## Search over biaxial strain in the (11-20) plane for a chosen volume per atom of SiC (P6_3mc)

This search looks for the biaxial strain in the (11-20) plane at which the volume per atom of SiC (P6_3mc) hits 10.825 Å³ to within 0.030 Å³, using PBEsol as implemented in SIESTA. Runs are possible only at -1, 0, +1 and +2 %.

Our first setting is 0 %. It gives 10.478 Å³. Our last value was too low, and since stretching a crystal usually gives it more volume, we know where to look next. The run at +2 % gives 10.840 Å³. This is within the tolerance, and the search is complete after two runs.